The question addressed here is which of 15 crystals that contain calcium reaches an entropy at 298 K of 12.83 J/(K·mol of atoms), allowing a deviation of 1.00 J/(K·mol of atoms). Candidates were calculated singly with PBEsol in VASP.

For each candidate, the mean nearest-neighbour distance has already been calculated. These values are collected below.

```
candidate    structure  mean nearest-neighbour distance (Å)
CaMgSi2O6          R-3                                 1.86
CaPd2As2        I4/mmm                                 2.64
CaBr2             Pnnm                                 2.87
Ca2SeS          P4/mmm                                 2.88
CaSi2             R-3m                                 2.62
CaSn              Cmcm                                 3.06
CaHg         CsCl type                                 3.22
CaMg7Ge4         P-43m                                 2.78
Ca2WMoO8           I-4                                 1.90
CaPd2P2           Fmmm                                 2.47
Ca2MgCd3Sb4         Cm                                 2.92
CaI2              Pnnm                                 3.09
SrCa3Te4         Pm-3m                                 3.19
CaLa            P4/mmm                                 3.62
CaCl2         fluorite                                 2.87
```

Among crystals that contain calcium, a larger mean nearest-neighbour distance has in earlier results mostly gone together with a higher entropy at 298 K, and the search makes use of this.

A first calculation on Ca2SeS yields 31.58 J/(K·mol of atoms).

The value lies above the target. Ca2WMoO8, whose mean nearest-neighbour distance is smaller at 1.90 Å, is therefore calculated next and gives 21.08 J/(K·mol of atoms).

As the result exceeds the target, the search moves to a smaller mean nearest-neighbour distance. The next candidate, CaMgSi2O6 (1.86 Å), yields 12.64 J/(K·mol of atoms).

Since the value is within the tolerance, this crystal is identified as the one sought, and no further candidates need to be examined.